Searching nitrogen-doped crystals for a crystal with the gap between filled and empty levels I need

Among 12 nitrogen-doped crystals, I looked for one with a gap between filled and empty levels of 1.41 eV (within 0.07 eV), calculating the candidates one after another with r2SCAN in the unnamed code. The candidates and their changes in volume per atom, as obtained in earlier calculations, are as follows:

\begin{tabular}{lrrr}
\hline
candidate & crystal structure & defect & change in volume (\%) \\
\hline
Mg2CdO3 & P-3m1 & N-doped, cell of 24 atoms & 0.77 \\
CdGeP2 & I-42d & N-doped, cell of 32 atoms & -3.17 \\
AlHO2 & Pa-3 & N-doped, cell of 32 atoms & 1.87 \\
La2O3 & P6/mmm & N-doped, cell of 30 atoms & 0.83 \\
SiGeO4 & Cmmm & N-doped, cell of 24 atoms & 1.02 \\
CdCu2SnS4 & I-42m & N-doped, cell of 32 atoms & -2.70 \\
CdSnO3 & R-3 & N-doped, cell of 40 atoms & 0.49 \\
GeO2 & P4\_2/mnm & N-doped, cell of 24 atoms & 0.96 \\
WMoO6 & P4mm & N-doped, cell of 32 atoms & 0.30 \\
SnO2 & P4\_2/mnm & N-doped, cell of 48 atoms & 0.52 \\
Ba2ZrTiO6 & Fm-3m & N-doped, cell of 40 atoms & 0.56 \\
MgV2O6 & Amm2 & N-doped, cell of 36 atoms & 0.35 \\
\hline
\end{tabular}

Since earlier results for nitrogen-doped crystals show that a larger change in volume per atom mostly comes with a larger gap between filled and empty levels, that relation is used to decide which candidate to try.

The search begins with N-doped SnO2, for which the gap between filled and empty levels is 1.81 eV. The result is too high, so a crystal whose change in volume per atom is smaller comes next. That is N-doped MgV2O6 (0.35 %), which gives 0.84 eV. The value falls short, so the next choice is N-doped CdSnO3, whose change in volume per atom of 0.49 % is larger. Its result is 1.32 eV. Unfortunately this one ends without a hit. Every result so far, read together with the rule that steered the search, points to a change in volume per atom between 0.49 % and 0.52 %, and none of the candidates we haven't tried yet lies in that range. For the record, N-doped CdSnO3 came closest to 1.41 eV with 1.32 eV.